Calculations with r2SCAN in the unnamed plane-wave code are used to search 12 crystals that contain caesium for one whose formation energy comes to -0.558 eV/atom, allowing a deviation of 0.080 eV/atom, with one candidate calculated at a time.

Each candidate's mean atomic mass is available beforehand and is given in the following table.

| candidate | mean atomic mass (u) |
|---|---|
| Cs3La2LuS6 (C2/m) | 87.0 |
| Cs3As (Fm-3m) | 118.4 |
| CsScMo2O8 (P-3m1) | 41.5 |
| CsKSn4Cl10 (I422) | 62.6 |
| Cs6InAs3 (P2_1/m) | 113.7 |
| Cs2BiSbTe4 (C2/m) | 138.4 |
| Cs2PtClF5 (I4mm) | 65.7 |
| CsLiNb2O6 (P4/mmm) | 42.2 |
| Cs2Rb3KBr6 (Cmmm) | 86.7 |
| CsTl3Sn2Cl12 (P-4m2) | 78.3 |
| Cs2ZrI6 (Fm-3m) | 124.3 |
| CsLiCrO4 (F-43m) | 36.5 |

The choice of candidates is guided by earlier results for crystals that contain caesium, in which the formation energy is mostly higher where the mean atomic mass is higher.

The search begins with Cs3As, whose formation energy comes out as -0.399 eV/atom.

The result is too high, so a candidate with a lower mean atomic mass is needed, and Cs6InAs3, at 113.7 u, gives -0.579 eV/atom.

The search concludes with Cs6InAs3, which reaches -0.579 eV/atom and so meets the target of -0.558 eV/atom after two runs.